The question here is at which pressure the band gap of MoTe2 (P6_3/mmc) reaches 0.92 eV, within 0.01 eV. I answered it with G0W0@PBE calculations in VASP. The structures used here come from an earlier relaxation with rev-vdW-DF2, not with the method used for these values. I should say that runs are possible at 0, 0.5, 1 and 1.5 GPa and at nothing in between.

At 0 GPa, the first calculation gave 0.97 eV. The first run was at one end of the available settings, and its result came out too high. That leaves only the settings on one side, so the next run used 1 GPa, which gives 0.89 eV. The linear estimate from the two latest runs is about 0.62 GPa. At 0.5 GPa, the nearest setting available, the result was 0.93 eV. That meets the target within the tolerance, so there was no need to go further. In all, the search used three runs.